The aim is a volume per atom of 29.140 Å³ (tolerance 0.020 Å³) for Ga2In4Sb3As3 (C2), to be reached by adjusting the strain along [001] under uniaxial stress. All runs are carried out with VASP at the PBEsol level. Only the settings -1.2, 0, +1.2 and +2.4 % can be used for runs.

At 0 %, a value of 29.231 Å³ is obtained. So far the value is too high. It is known that stretching a crystal usually gives it more volume, and the search is therefore moved to −1.2 %, where 29.130 Å³ results. With this result inside the tolerance, the search is complete after two runs.